### The effective electron mass of crystals of four elements: a targeted search

The aim is to find, among 16 crystals of four elements, a crystal whose effective electron mass is 1.239 mₑ to within 0.040 mₑ. Candidates were calculated one after another using PBE in SIESTA. Before these calculations, all structures were relaxed with PBEsol. The table below gives, for each candidate, the band gap obtained in earlier calculations.

```
candidate   structure  band gap (eV)
BaHf2PbO6        Amm2          3.682
Al3Ga2As4P      I-4m2          1.325
Sc2AlBiO6          Cm          1.801
La2YScO6         P3m1          3.584
LaSc4InN6        C2/m          0.866
Zr2HfSiO8       P-4m2          1.711
ScGaIn2O6          R3          2.388
MgAl2Se2S2     I4_1md          1.927
K2TaNbO6           Pm          1.851
Sr2TiSnO6        I4/m          3.007
TaNbAl2O8          Cm          3.615
LaYAl2O6          R32          4.581
ZrGe2SnO8        Pmm2          0.859
Al6GaInN8        C2/m          2.463
SrZrAl2O6      P4/mmm          1.748
Hf2GeN2O3      Cmc2_1          2.034
```

The selection is guided by earlier results for crystals of four elements: in these, a larger band gap mostly goes with a larger effective electron mass.

The value obtained for Al6GaInN8, the starting candidate, is 0.362 mₑ. The value lies below the target. LaYAl2O6, whose band gap is larger at 4.581 eV, is therefore calculated next and gives 1.264 mₑ. For LaYAl2O6, the value of 1.264 mₑ is close enough to 1.239 mₑ, and the search is complete.